Our goal was a density of 5.529 g/cm³, within 0.004 g/cm³, for GeSn (Imm2). The question was which biaxial strain in the (001) plane gave this, and we found out by calculation with PET-OMAD-S in UPET 0.3.1. We could only run calculations at -0.5, 0, +0.5 and +1 %, so we limited the search to these settings.

At 0 %, the first calculation gave 5.582 g/cm³. We were too high at this stage. Since stretching a crystal usually lowers its density, we moved to +0.5 %, on the side that should correct this. That run gave 5.556 g/cm³.

A straight line through the last two runs reached the target at about +1.02 %. The nearest setting available was +1 %, which gave 5.529 g/cm³. Since this was close enough to the target of 5.529 g/cm³, no further runs were needed.